Target volume per atom of WSi2 (I4/mmm): determination of the required strain along [100] under uniaxial stress

The strain along [100] under uniaxial stress at which the volume per atom of WSi2 (I4/mmm) reaches 13.266 Å³ within 0.009 Å³ is sought. It is determined by PET-OMAD-S calculations with UPET. Only -2.25, -1.5, -0.75 and 0 % are supported as settings for new runs.

Starting at 0 %, the result is 13.378 Å³. It is known that stretching a crystal usually gives it more volume. With the current value too high, −1.5 % was therefore chosen next, and 13.263 Å³ was obtained. The target of 13.266 Å³ is thus met within the tolerance, and the search is concluded after two runs.